Using the unnamed code at the PBEsol level, I search for the pressure that brings the electron mean free path at 300 K of Cu (fcc) to 47.4 nm, with a tolerance of 0.3 nm. Calculations were feasible at 0, 4, 8, 12 and 16 GPa and at no other setting.

I start at 0 GPa and obtain 40.5 nm. My first result, obtained at one limit of the settings, was below the target. With only one direction left to explore, I ran 8 GPa next and obtained 44.3 nm. The last two runs, joined by a straight line, put the target at roughly 14.5 GPa. At 16 GPa, the nearest available setting, I find 47.4 nm. This matches the target of 47.4 nm within the tolerance, so I stopped the search after three runs.